At which biaxial strain in the (001) plane does the volume per atom of Fe2Co3Ni2Pt (Pmmm) reach 11.319 Å³, within 0.010 Å³? Calculations with EAM in LAMMPS 22 Jul 2025 answer this. Calculations are available only at the following settings: -3, -2, -1 and 0 %.

A first calculation at 0 % yields 11.439 Å³. The value so far is too high. Since stretching a crystal usually gives it more volume, the next run moves to -2 %, which gives 11.321 Å³. The search is complete, since the result now meets the target of 11.319 Å³ within the tolerance. It used two runs.